We ask which of 11 crystals of space group P4/mmm has a longitudinal speed of sound of 4.949 km/s, within 0.100 km/s. The longitudinal speed of sound is calculated with LDA in SIESTA, one candidate at a time. Each candidate's mean nearest-neighbour distance is known from earlier calculations. These values are shown below.

```json
[
  {"candidate": "TaNbC2", "mean nearest-neighbour distance (Å)": 2.21},
  {"candidate": "Sr2TiNbO6", "mean nearest-neighbour distance (Å)": 2.11},
  {"candidate": "FeNi", "mean nearest-neighbour distance (Å)": 2.42},
  {"candidate": "BaSrH4", "mean nearest-neighbour distance (Å)": 2.55},
  {"candidate": "Al2NiCu", "mean nearest-neighbour distance (Å)": 2.47},
  {"candidate": "HfTaSi2", "mean nearest-neighbour distance (Å)": 2.57},
  {"candidate": "CuIr", "mean nearest-neighbour distance (Å)": 2.59},
  {"candidate": "TaNbSi2", "mean nearest-neighbour distance (Å)": 2.53},
  {"candidate": "Li6BrClO2", "mean nearest-neighbour distance (Å)": 2.08},
  {"candidate": "TaNbGe2", "mean nearest-neighbour distance (Å)": 2.59},
  {"candidate": "ScTaPb2O6", "mean nearest-neighbour distance (Å)": 2.12}
]
```

Within crystals of space group P4/mmm, earlier results link a larger mean nearest-neighbour distance to a lower longitudinal speed of sound in most cases, which offers a guide for the search.

We begin with Al2NiCu, for which the calculation gives 6.713 km/s. Being above the target, this result leads us to TaNbGe2, which has a larger mean nearest-neighbour distance of 2.59 Å. The calculation returns 5.022 km/s. The search thus ends with this crystal, which matches the target of 4.949 km/s within the tolerance. In total it took two runs.